## Share of Te replaced by Se required for a specified density in Zn4Cd2Te3S3 (Cm)

Target: a density of 4.78 g/cm³ for Zn4Cd2Te3S3 (Cm), tolerance 0.01 g/cm³. Variable: share of Te replaced by Se. Calculations: PBE in the unnamed plane-wave code. Runs are available only at the following settings: 0, 33.3, 66.7 and 100 %.

Run 1 at 66.7 %: 4.88 g/cm³. Since the result exceeds the target and a single point gives no direction, a probe at 0 % follows. It returns 5.04 g/cm³. Reversing direction, the run at 100 % gives 4.78 g/cm³. This is within tolerance of the target, and the search ends.